Using GPAW 26.7.0 with PBE, I determine at which biaxial strain in the (001) plane the density of MgZrTa2O8 (Cm) is 6.165 g/cm³, to within 0.010 g/cm³. I can run the calculations only at the following settings: 0, +1, +2 and +3 %.

At 0 %, the first calculation yields 6.441 g/cm³. The last run left the value too high. Given that stretching a crystal usually lowers its density, the next setting should be +2 %. With it I get 6.258 g/cm³.

From a straight line through the last two results, I expect the target near +3.0 %. At +3 %, the nearest setting I can use, the result is 6.170 g/cm³. That meets the target of 6.165 g/cm³ within the tolerance, and the search ends after three runs.

The table below lists all runs described above, in the order in which I made them.

| strain (%) | density (g/cm³) |
|---|---|
| 0 | 6.441 |
| 2 | 6.258 |
| 3 | 6.170 |